We look for a crystal among 9 crystals that contain niobium with a basal-plane product of resistivity and mean free path of 7.039 ×10⁻¹⁶ Ω m². A deviation of up to 0.400 ×10⁻¹⁶ Ω m² is accepted. Each candidate is calculated separately with the unnamed plane-wave code at the r2SCAN level.

For each candidate, the Fermi velocity is known from earlier calculations. The table lists these values.

| candidate | structure | mean Fermi velocity (×10⁵ m/s) |
|---|---|---|
| NbB2 | P6/mmm | 8.532 |
| NbVC2 | R-3m | 4.901 |
| NbC | NiAs type | 4.485 |
| NbVB | P3m1 | 3.539 |
| NbPt2 | I4/mmm | 5.063 |
| NbCuRhRu | P4mm | 4.434 |
| NbW2 | I4/mmm | 8.421 |
| NbGaN2 | P3m1 | 3.804 |
| NbMo2 | I4/mmm | 7.811 |

Earlier results for crystals that contain niobium show a trend. Those with a higher Fermi velocity mostly have a smaller basal-plane product of resistivity and mean free path. We use this to guide the choice.

The search begins with NbPt2, which gives 14.660 ×10⁻¹⁶ Ω m². Too high. We move to a higher Fermi velocity and try NbW2 (8.421 ×10⁵ m/s). The result is 9.131 ×10⁻¹⁶ Ω m². Above target. The next choice is NbB2, with a higher Fermi velocity of 8.532 ×10⁵ m/s. Its result is 6.125 ×10⁻¹⁶ Ω m². Result: no match found. The search rule and the data so far put the Fermi velocity of the wanted crystal between 8.421 ×10⁵ m/s and 8.532 ×10⁵ m/s. Every remaining candidate falls outside that range. Closest result: NbB2, 6.125 ×10⁻¹⁶ Ω m².